Calculations with PBE+D3(BJ), run in VASP, can tell us at which number of layers the ionisation energy of LuYCl6 (C2) comes to 8.17 eV, within a tolerance of 0.01 eV. Only the following settings can be computed: 1, 2, 3 and 4 layers.

A first calculation at 2 layers yields 8.25 eV. Since the result lies above the target and one run says nothing about the trend, a second run follows at 3 layers. The result is 8.20 eV. Continuing in the same direction, to 4 layers, gives 8.17 eV, since the previous step had not gone far enough. This is close enough to the target of 8.17 eV, so the search stops after three runs.

Here are the same runs again, set out in a table in the sequence in which they were done.

| layers | ionisation energy (eV) |
|---|---|
| 2 | 8.25 |
| 3 | 8.20 |
| 4 | 8.17 |